### Searching crystals that contain tellurium for a chosen band gap

The task: find, among 14 crystals that contain tellurium, a crystal whose band gap is 3.19 eV, within 0.07 eV. Each candidate gets its own PBEsol+D3(BJ) calculation in GPAW. All structures here are relaxed beforehand with PBEsol. We already know the mean atomic mass of every candidate, as the table shows.

```
candidate       structure  mean atomic mass (u)
BiSbTe2S              R3m                123.60
LiGaTe2             I-42d                 82.97
HgPbTeSe              R3m                153.59
Bi2Sb2Te3Se3         C2/m                128.12
GaAuHg2Te4            I-4                147.28
Cd2Hg4Te3S3          P3m1                125.51
Li2GeTeO6              R3                 31.01
ZnCdTeSe              R3m                 96.09
MgZn2CdTe4             Cm                 97.23
CdHg3Te3Se         P4/mmm                146.99
MgZnTe2               R3m                 86.22
ZnBe3Cd2Te3Se3       P31m                 78.08
AuSbTe2              P3m1                143.48
Mg2Cd4Te5Se            Cm                101.27
```

For crystals that contain tellurium, earlier results link a higher mean atomic mass to a smaller band gap in most cases. We let this steer the search.

For ZnCdTeSe, our first candidate, the band gap is 0.65 eV. The value is too low. Next comes Li2GeTeO6, whose mean atomic mass of 31.01 u is lower, and it gives 3.21 eV. This crystal meets the requirement, and we end the search.